PET-MAD-S 1.6 calculations in UPET are run one candidate at a time to find which of 11 crystals that contain oxygen has a mean nearest-neighbour distance of 1.895 Å, within 0.010 Å. The table lists the mean atomic mass of each candidate, which is already known.

| candidate | structure | mean atomic mass (u) |
|---|---|---|
| Mg2SnO4 | spinel | 33.05 |
| Ta2NbWO8 | P2/m | 63.89 |
| TiGeO4 | I-4m2 | 30.75 |
| Ba2Zr3PbO9 | P4/mmm | 59.97 |
| Y2GaInO6 | R3 | 45.83 |
| Ga2O3 | Ia-3 | 37.49 |
| VRuO4 | Cmmm | 36.00 |
| MgCd2WO6 | I4/m | 52.90 |
| HfPbO3 | P4mm | 86.74 |
| TaNbO5 | Pm | 50.55 |
| BaO | NiAs type | 76.66 |

Guiding the choice here is a trend from earlier results for crystals that contain oxygen, in which a higher mean atomic mass mostly comes with a larger mean nearest-neighbour distance.

The search begins with TaNbO5, which gives 1.917 Å. Since the result is too high, Y2GaInO6 is chosen for its lower mean atomic mass (45.83 u). It gives 2.076 Å. Y2GaInO6 moved the result away from the target. Mean atomic mass is evidently not the only factor, and the search continues. Mg2SnO4 follows, as its mean atomic mass of 33.05 u is lower and the last result was too high. The result is 2.001 Å. Too high. Next comes TiGeO4, whose mean atomic mass is lower at 30.75 u, and it gives 1.892 Å. This matches the target of 1.895 Å within the tolerance, and after four runs the crystal sought has been found.